Target: change in volume per atom equal to -2.1 % within 0.3 %, among 12 point defects in crystals that contain sulfur. Method WC, code SIESTA, one candidate per run. For reference, here is the distance to the site's neighbours of every candidate, taken from earlier calculations:

| candidate | crystal structure | defect | mean distance to neighbours (Å) |
|---|---|---|---|
| ZnCd2HgSe3S | Pm | Sb-doped, cell of 32 atoms | 2.6890 |
| Hf4S7O | P1 | 14.3% Cl | 2.6402 |
| Zn5TeSe2S2 | I-4m2 | 20% Al | 2.3583 |
| VAg3Se3S | R3m | Cl-doped, cell of 32 atoms | 2.6312 |
| TaPbS2 | P6_3/mmc | 25% O | 2.1912 |
| LiLaSO | P4/nmm | 25% Hf | 2.0663 |
| Sn4Se3S5 | R3m | 12.5% Ga | 2.5572 |
| Zn4Cd2SeS5 | P3m1 | Cu-doped, cell of 36 atoms | 2.3455 |
| Cd5Te4S | R3m | As-doped, cell of 30 atoms | 2.5702 |
| ZnCd4Se2S3 | R3m | 8.33% Al | 2.3181 |
| Zn8SeS7 | P3m1 | 14.3% Cl | 2.6123 |
| CdHg4S5 | Imm2 | 10% As | 2.5745 |

The choice is guided by earlier results for point defects in crystals that contain sulfur, where a larger distance to the site's neighbours mostly came with a larger change in volume per atom.

The first run, for LiLaSO with 25% Hf, gives -5.5 %. The result is too low. Cu-doped Zn4Cd2SeS5, whose distance to the site's neighbours is 2.3455 Å and so larger, gives -2.0 %. This crystal meets the target within the tolerance. Total: two runs.